Goal: find the pressure at which the lattice parameter a of GeSe (rock salt) reaches 5.493 Å, within 0.002 Å. Calculations with LDA in CP2K 2026.2 answer this. Runs are possible only at 0, 0.5, 1 and 2 GPa.

A first calculation at 0 GPa yields 5.519 Å.

Next run: 0.5 GPa, chosen because the value is too high and pressure usually shortens the lattice parameters. It gives 5.507 Å.

Following a straight line through the last two runs, about 1.08 GPa should hit the target. At 1 GPa, the nearest setting available, the result is 5.494 Å.

Target reached within the tolerance after three runs, so no further runs are needed.